Finding the share of Ni replaced by Pt that gives Al3Ni2Ru (Cmmm) a target volume per atom

The task is to find the share of Ni replaced by Pt at which Al3Ni2Ru (Cmmm) has a volume per atom of 13.718 Å³, to within 0.080 Å³. The calculations use PBEsol in VASP 6.6.1. Only 0, 25, 50, 75 and 100 % can be chosen as settings for a run.

The starting run at 75 % comes out at 13.424 Å³. That is too low, and from a single run we cannot tell which way to go. A second run at 25 % gives 12.670 Å³.

A linear estimate from the last two runs puts the target near 94 %. We run at 100 %, the closest available setting, and get 13.774 Å³. This matches the target of 13.718 Å³ within the tolerance, so the search stops after three runs.